Here the goal is a minimum direct gap of 1.97 eV, to within 0.07 eV, and the candidates are 11 crystals that contain nitrogen. Using LDA in CP2K 2026.2, we calculate them one at a time. These calculations start from structures that had already been relaxed with another method, PBEsol. To guide the search, the mean atomic mass of each candidate is listed below:

| candidate | mean atomic mass (u) |
|---|---|
| Al2InB3N6 (Cm) | 23.8 |
| GaPN2O (Cm) | 28.9 |
| Sc2AlN3 (Cmc2_1) | 26.5 |
| ScAlGaN3 (P3m1) | 30.6 |
| Sc4InN5 (C2/m) | 36.5 |
| Sc3InN4 (C2/m) | 38.2 |
| TiSiN2O (Cc) | 24.0 |
| SiGe5N8 (I-4) | 35.9 |
| Sc3AlN4 (P-6m2) | 27.2 |
| GaInN2 (Cm) | 53.1 |
| Sc2InN3 (Cmcm) | 41.1 |

For crystals that contain nitrogen, earlier results show that mean atomic mass and minimum direct gap tend to move in opposite directions: a higher mean atomic mass mostly means a smaller minimum direct gap. We use this to pick the next candidate.

Sc4InN5 goes first, and its minimum direct gap comes out at 1.27 eV. The value lies below the target. A crystal with a lower mean atomic mass should help, so ScAlGaN3 (30.6 u) is next, giving 1.91 eV. That settles it: this crystal is the one we were after.